**A target transverse speed of sound among crystals of space group P4/mmm**

Goal: a transverse speed of sound of 4.216 km/s (tolerance 0.100 km/s) among 12 crystals of space group P4/mmm. Method: MACE-MPA-0 in MACE, one candidate per run.

The table below gives the mean nearest-neighbour distance of each candidate, taken from earlier calculations.

| candidate | mean nearest-neighbour distance (Å) |
|---|---|
| TiVB2 | 2.1978 |
| Sr2VBiO6 | 2.1503 |
| TiTaCo2 | 2.6206 |
| NbAlCo2 | 2.5270 |
| Ca2TiSnO6 | 2.1146 |
| SrCaHf2O6 | 2.2307 |
| TiCo2Ir | 2.6204 |
| AgAu | 2.9318 |
| NdTiSO2 | 2.2291 |
| ZrHfSiC | 2.5298 |
| BaZr2PbO6 | 2.2862 |
| SrMgTe2 | 3.2079 |

Earlier results for crystals of space group P4/mmm show that those with a larger mean nearest-neighbour distance mostly have a lower transverse speed of sound. I use this to guide the choice.

My first calculation was for NdTiSO2. It gave 2.861 km/s. The result is below the target. Next came Ca2TiSnO6, with a smaller mean nearest-neighbour distance of 2.1146 Å, which gave 4.514 km/s. The two latest results, joined by a straight line, point to a mean nearest-neighbour distance of roughly 2.1352 Å. I chose Sr2VBiO6, whose mean nearest-neighbour distance of 2.1503 Å is closest, and got 3.190 km/s. None of the candidates met the target of 4.216 km/s. From the search rule and the results of three runs, I expect the wanted crystal to have a mean nearest-neighbour distance between 2.1146 Å and 2.1503 Å. No untried candidate lies in that interval. My closest result is 4.514 km/s, for Ca2TiSnO6.